The question is simple to state: what share of Y replaced by Lu gives YPtSb (half-Heusler) a maximum zone-centre vibration frequency of 174.10 cm⁻¹, to within 2.00 cm⁻¹? Calculations with PBEsol in VASP provide the answer. For this question, I am limited to 0, 25, 50, 75 and 100 %.

A run at 50 % comes first, and it yields 204.51 cm⁻¹.

Since the result lies above the target and one run says nothing about the direction, I add a run at 100 %, which gives 175.43 cm⁻¹.

That meets the tolerance, and the search is complete.